The question here is which of 13 point defects in crystals that contain tin has a change in volume per atom of -3.05 %, within 0.20 %. The change in volume per atom is calculated for one candidate at a time with r2SCAN+D3(BJ) in VASP 6.6.1. Earlier calculations already provide the distance to the site's neighbours for every candidate, and these values are collected in the following table.

```
candidate,crystal structure,defect,mean distance to neighbours (Å)
HfSn4Se10,P-3m1,25% Bi,2.839
NbSnS4,P-3m1,"Ga-doped, cell of 24 atoms",2.448
TiSnS4,P-3m1,25% As,2.607
HfSnSe4,P-3m1,16.7% Nb,2.610
GeSn2Se6,P-3m1,"Sb-doped, cell of 36 atoms",2.729
TiSnSe2S2,P3m1,"Ta-doped, cell of 24 atoms",2.537
PtSnSe4,P2/m,"In-doped, cell of 24 atoms",2.729
ZrSnS4,P3m1,"Ga-doped, cell of 24 atoms",2.494
Sn2Te2SeS,P3m1,25% Bi,2.915
Hf2TaSnS8,P3m1,"La-doped, cell of 48 atoms",2.740
Pt2SnSe6,P-3m1,"Cl-doped, cell of 36 atoms",2.573
ZrSnTe4,P-3m1,"Al-doped, cell of 24 atoms",2.801
Sn2Se3S,P2/m,12.5% Sb,2.697
```

Among point defects in crystals that contain tin, earlier results show that those with a larger distance to the site's neighbours mostly have a larger change in volume per atom. This guides the choice of the next candidate. Beginning with Sn2Se3S with 12.5% Sb, the workflow obtains a change in volume per atom of 0.52 %. Since the result lies above the target, a crystal with a smaller distance to the site's neighbours is taken next: Ga-doped ZrSnS4, at 2.494 Å, which gives -3.16 %. With this value the crystal meets the requirement, and no further candidates need to be calculated.